### The share of Ag replaced by Cu required for a set mean nearest-neighbour distance in CdAg2I4 (I-42m)

The task is to determine the share of Ag replaced by Cu that brings the mean nearest-neighbour distance of CdAg2I4 (I-42m) to 2.6465 Å, allowing a deviation of 0.0050 Å. Each run is an r2SCAN calculation in VASP. Consider only 0, 25, 50, 75 and 100 %, since runs at any other setting are not possible here.

The run at 50 % returns 2.6773 Å. The value is above the target, and a single point gives no direction. We therefore try 75 %, which gives 2.6622 Å. Right direction, too small a step. At 100 % the calculation gives 2.6492 Å. This meets the target of 2.6465 Å within the tolerance. The search ends after three runs.